Sought: which of 14 crystals that contain tellurium has an effective hole mass of 0.38 mₑ, within 0.03 mₑ. The effective hole mass is calculated with r2SCAN in the unnamed plane-wave code, one candidate at a time.

Known minimum direct gap of the candidates, from previous calculations:

```
candidate	minimum direct gap (eV)
Zn2CdTe3 (P3m1)	1.34
MgZn2Hg2Te5 (I-4m2)	0.73
Mg2BeCd2Te5 (R3m)	1.96
NaAgTe (P4/nmm)	0.96
Mg4TeSe2S (P3m1)	2.24
AlAuTe2 (I-42d)	0.73
ZnCdHgTe3 (P3m1)	0.49
Mg2Zn2CdTe5 (I-4m2)	1.89
MgZn2Te3 (P6_3mc)	1.90
Mg2Pb2TeSe3 (P3m1)	1.96
CaTeO4 (Cmcm)	3.25
Zn2AlAuTe4 (I-42m)	1.24
Mg2ZnCdTe4 (P3m1)	1.65
Zn2TeSe (P-4m2)	1.58
```

The choice was guided by earlier results for crystals that contain tellurium: where the minimum direct gap is larger, the effective hole mass is mostly larger as well.

A first calculation, for Zn2AlAuTe4, gives 0.25 mₑ.

To bring the result up, Zn2CdTe3 is calculated next, with a larger minimum direct gap of 1.34 eV. It gives 0.24 mₑ.

Against the rule of thumb, Zn2CdTe3 moved the result away from the target. Clearly the minimum direct gap is not the only factor, and the search goes on. Since the last value falls short of the target, a candidate with a larger minimum direct gap is chosen. Zn2TeSe (1.58 eV) gives 0.26 mₑ.

The last two results, joined by a straight line, point to a minimum direct gap of about 3.02 eV. Nearest among those left is CaTeO4 (3.25 eV), which gives 3.08 mₑ.

A straight line through the last two results puts the target at a minimum direct gap of about 1.65 eV. Of those left, Mg2ZnCdTe4 comes nearest (1.65 eV) and gives 0.38 mₑ.

This crystal is the one sought, and the search ends.